# Screening of crystals that contain bromine for a prescribed formation energy

Objective: identify which of 10 crystals that contain bromine has a formation energy of -1.25 eV/atom, within 0.05 eV/atom. The formation energy is calculated for one candidate at a time with PBE+D3 in VASP. Table: volume per atom of each candidate, taken from earlier calculations.

```
candidate	volume per atom (Å³)
CdBr2 (R-3m)	29.50
SrPbAsBr (Pmm2)	42.99
Rb2Sn2H5Br (P4/mmm)	22.04
Cs2Sn2Br3Cl3 (P4mm)	37.10
Cd3Br2Cl2F2 (Fmmm)	29.08
Cs2Sn2Br3Cl3 (Pmmm)	37.08
SnH5CBr3N2 (Amm2)	17.74
Cd3Br4F2 (I4/mmm)	30.56
Cs2Sn2Br3Cl3 (P-4m2)	37.13
Rb2Pb2H5Br (P4/mmm)	23.95
```

The choice is guided by earlier results for crystals that contain bromine: in these, the formation energy is mostly lower where the volume per atom is larger.

The search begins with Rb2Pb2H5Br, which gives -0.19 eV/atom.

The value is too high. Cs2Sn2Br3Cl3 (P-4m2), with its larger volume per atom of 37.13 Å³, is calculated next and yields -1.56 eV/atom.

From a linear estimate, the target corresponds to a volume per atom near 34.15 Å³. Cs2Sn2Br3Cl3 (Pmmm), with 37.08 Å³, is the nearest remaining choice and gives -1.56 eV/atom.

To raise the result, Cd3Br4F2 is chosen, whose volume per atom is smaller (30.56 Å³). Its value is -1.26 eV/atom.

This crystal is the one sought, and the search ends.